**Finding the biaxial strain in the (001) plane at which Ti2NbCo8Cu (Pmm2) reached a chosen volume per atom**

Our goal was a volume per atom of 11.61 Å³, within 0.02 Å³, for Ti2NbCo8Cu (Pmm2). The question was which biaxial strain in the (001) plane gave this, and we found out by calculation with r2SCAN in VASP. We restricted ourselves to -2, -1, 0, +1 and +2 %, because no calculations could be carried out at any other setting.

The first run, at +1 %, gave 11.86 Å³. We were too high at this stage. Since stretching a crystal usually gives it more volume, we moved to -1 %, on the side that should correct this. That run gave 11.61 Å³. That result fell within the tolerance of the target, and we ended the search after two runs.